## Finding the share of Nb replaced by Ta that gives Nb2CN (P4/mmm) a chosen volume per atom

This section finds the share of Nb replaced by Ta at which Nb2CN (P4/mmm) has a volume per atom of 10.98 Å³, within 0.01 Å³. The runs use r2SCAN in the unnamed plane-wave code. The available runs are limited to 0, 25, 50, 75 and 100 %.

At 25 %, the first run gives 10.95 Å³. The result is too low, but one run cannot show which way to move. A second run at 0 % gives 10.99 Å³. This is within the tolerance. The search ends here. By interpolation between the runs, 10.98 Å³ itself would lie at about 6.2 %.